The aim is to find the biaxial strain in the (0001) plane at which SnS2 (R-3m) has a density of 4.354 g/cm³, to within 0.009 g/cm³. Each run uses r2SCAN+D3(BJ) in the unnamed plane-wave code. No setting other than -1.6, -0.8, 0, +0.8 and +1.6 % is available for a run.

Starting at 0 %, the calculation returns 4.396 g/cm³.

The value so far is too high. Since stretching a crystal usually lowers its density, the next setting is +0.8 %. It gives 4.353 g/cm³.

This meets the tolerance. The search is complete.

By interpolation between the runs, the value of exactly 4.354 g/cm³ falls at about +0.781 %.